Runs with MACE-MPA-0 in MACE 0.3.16 are made on 15 crystals of four elements, one candidate at a time, to find one with a transverse speed of sound of 3.184 km/s to within 0.080 km/s. Values of mean nearest-neighbour distance already calculated for the candidates:

\begin{tabular}{lr}
\hline
candidate & mean nearest-neighbour distance (Å) \\
\hline
Al5GaAs3N3 (P3m1) & 2.08 \\
CdSiH2O4 (Pm) & 1.40 \\
LuCoCuP2 (I-4m2) & 2.41 \\
Zr3HfNbN5 (Imm2) & 2.25 \\
Lu2Si3N4O3 (P-42\_1m) & 1.79 \\
In2SiGeO7 (Cm) & 1.77 \\
InCuAgAu (Pmm2) & 2.84 \\
Na2CrInO4 (C2/m) & 2.17 \\
In2CuBiSe2 (I-4m2) & 2.63 \\
Ga4Te2SeS (Pm) & 2.49 \\
Sr2TaInO6 (P4/mmm) & 2.17 \\
NiPd3Pt2Si3 (Pm) & 2.40 \\
VCrMo2N4 (P-6m2) & 2.09 \\
Li2CoSnS4 (I-42m) & 2.34 \\
TiTa2NbO8 (P-1) & 2.02 \\
\hline
\end{tabular}

Earlier results for crystals of four elements show that those with a larger mean nearest-neighbour distance mostly have a lower transverse speed of sound, which guides the choice here.

First up is Ga4Te2SeS, which gives 1.724 km/s. As the result is below the target, the next candidate should have a smaller mean nearest-neighbour distance. TiTa2NbO8, at 2.02 Å, comes out at 3.188 km/s. This crystal meets the target of 3.184 km/s, so no further candidates need checking.